The maximum zone-centre phonon frequency without LO shift of 11 crystals that contain magnesium is calculated one candidate at a time, with HSE06 in the unnamed code, until one comes within 30.00 cm⁻¹ of 227.56 cm⁻¹.

Earlier calculations give the following values of bulk modulus for the candidates.

| candidate | bulk modulus (GPa) |
|---|---|
| MgTa2O6 (C2/m) | 122 |
| Y3Mg2Zn (P-3m1) | 48 |
| MgScCu2 (Heusler) | 78 |
| Y3Mg2In (P-3m1) | 51 |
| MgNb2O6 (C2/m) | 116 |
| MgSc3O (Pm-3m) | 91 |
| Ca3MgC4N8 (R-3m) | 78 |
| Mg2Sc6O (Fm-3m) | 65 |
| Mg2Sc6C (Fm-3m) | 63 |
| Y3MgO (Pm-3m) | 73 |
| MgCu2SiSe2S2 (Fmm2) | 67 |

Previous results for crystals that contain magnesium show bulk modulus and maximum zone-centre phonon frequency without LO shift rising together in most cases, those with a higher bulk modulus having a higher maximum zone-centre phonon frequency without LO shift. This was used to direct the search.

The first candidate is MgScCu2, with a calculated maximum zone-centre phonon frequency without LO shift of 267.49 cm⁻¹. Since the result is too high, Y3MgO is chosen next for its lower bulk modulus of 73 GPa. Its calculated value is 349.93 cm⁻¹. The result for Y3MgO moved away from the target, contrary to the rule of thumb, so the bulk modulus does not alone determine the outcome. The search continues. Since the result is too high, MgCu2SiSe2S2 is chosen next for its lower bulk modulus of 67 GPa. Its calculated value is 482.46 cm⁻¹. Contrary to the rule of thumb, MgCu2SiSe2S2 gives a value further from the target. The bulk modulus is therefore not the sole factor, and the search goes on. To lower the result, a candidate with a lower bulk modulus is selected: Y3Mg2In (51 GPa), giving 231.42 cm⁻¹. Its value lies within the tolerance, and it is thus the crystal sought.